The aim is a maximum zone-centre phonon frequency without LO shift of 301 cm⁻¹ (tolerance 4 cm⁻¹) for MgS (rock salt), to be reached by varying the pressure. Calculations use PBE in VASP 6.6.1. Runs can be carried out only at 0, 2.5, 5 and 10 GPa, with no intermediate settings.

The search begins at 0 GPa, with a result of 226 cm⁻¹. The opening run at the edge of the range produced a value that is too low. With one side excluded, the search continues at 5 GPa, which yields 268 cm⁻¹.

The last two results, joined by a straight line, meet the target at roughly 8.9 GPa. At 10 GPa, the nearest setting, the calculation yields 301 cm⁻¹. The result is close enough to the target of 301 cm⁻¹, so no further runs are needed.